Among 9 crystals of space group P4/mmm, the one with a Debye temperature of 420 K, within 7 K, is sought. The Debye temperature is calculated for one candidate at a time with SevenNet-0 in SevenNet. The mean nearest-neighbour distance of each candidate, known from earlier calculations, is listed in the following table.

```
candidate,mean nearest-neighbour distance (Å)
Ba2Sn3PbO9,2.2500
ZrHfB2,2.4367
CaSn2PbO6,2.2075
CdGeSe2,2.8505
BeFeNi2,2.3438
TiAl2Cu,2.7286
MnCoNi6,2.4891
HfTa2NbMo4,2.8122
CoSiGe,2.3700
```

The choice of the next candidate was guided by earlier results for crystals of space group P4/mmm, according to which the Debye temperature mostly falls as the mean nearest-neighbour distance rises.

A first calculation is performed for MnCoNi6 and yields a Debye temperature of 408 K.

Since the value is too low, the search moves to a smaller mean nearest-neighbour distance. For ZrHfB2, with 2.4367 Å, 420 K is obtained.

As this value lies within the tolerance of the target, the search among the crystals was concluded with this candidate.